For Pt2Se3S (single layer), the biaxial strain in its plane is sought at which the minimum direct gap equals 1.201 eV to within 0.020 eV. Each run uses GFN1-xTB in tblite 0.8.0. Calculations are available only at 0, +1.2, +2.4 and +4.8 %.

The search begins at 0 %, with a result of 1.272 eV.

Settings on only one side remain after the first run, at an extreme setting, returned a value that is too high. Running +1.2 % next gives 1.208 eV.

This run is within the tolerance, and the search concludes after two runs.